**Crystals of two elements: selection by shear modulus**

This section searches 11 crystals of two elements for a crystal with a shear modulus of 68 GPa, allowing a deviation of 6 GPa. Calculations with r2SCAN in the unnamed plane-wave code are carried out for one candidate after another.

The following table summarizes the volume per atom of the candidates, as obtained in earlier calculations.

| candidate | volume per atom (Å³) |
|---|---|
| Si5Sn (P3m1) | 22.36 |
| Ca2Ge (antifluorite) | 30.75 |
| InPd3 (Cu3Au type) | 15.99 |
| Si3Sn5 (P-43m) | 29.11 |
| YP (rock salt) | 22.94 |
| Sc2Ge (P6_3/mmc) | 19.53 |
| Ge3C5 (P-43m) | 10.17 |
| CrPt4 (I4/m) | 15.02 |
| NiW3 (Cu3Au type) | 14.57 |
| TiIr3 (I4/mmm) | 14.35 |
| LuAl3 (Cu3Au type) | 17.98 |

Among crystals of two elements, a larger volume per atom has mostly gone with a lower shear modulus in earlier results, and the search makes use of this.

The search begins with InPd3, and the calculation gives 42 GPa. The value falls short of the target. The next choice is TiIr3, which has a smaller volume per atom of 14.35 Å³, and the calculation gives 186 GPa. The last two results, joined by a straight line, indicate a volume per atom of about 15.69 Å³. The next candidate is therefore CrPt4, whose volume per atom of 15.02 Å³ is closest, and the calculation gives 71 GPa. That result is within the tolerance, so this is the crystal that was sought.